Calculations in the unnamed plane-wave code with revPBE give the longitudinal speed of sound of one candidate at a time. The search covers 9 crystals that contain oxygen. The target is 5.4 km/s, within 0.1 km/s. The mean atomic mass of each candidate is already known:

```
candidate	structure	mean atomic mass (u)
Li3AlGa2O6	C2/m	23.6
AlRuO3	cubic perovskite	35.2
AlSbO3	cubic perovskite	39.3
AlBiO3	cubic perovskite	56.8
TaAlPb2O6	Fm-3m	71.8
BaTaAlPbO6	F-43m	64.8
ScAlO3	cubic perovskite	24.0
BaBe3O4	P-62c	28.5
Li3Al2GaO6	C2/m	20.0
```

We can use a trend here. Earlier results for crystals that contain oxygen show that the longitudinal speed of sound is mostly lower where the mean atomic mass is higher. This points to the next candidate. For BaBe3O4, the first candidate, the calculation gives 7.3 km/s. Above target, so the search turns to a higher mean atomic mass. BaTaAlPbO6 has 64.8 u and gives 5.7 km/s. The linear estimate is a mean atomic mass of about 71.6 u. Nearest among the rest is TaAlPb2O6, with 71.8 u. Its result is 5.4 km/s. Close enough. This is the crystal with a result near 5.4 km/s, and no more candidates are needed.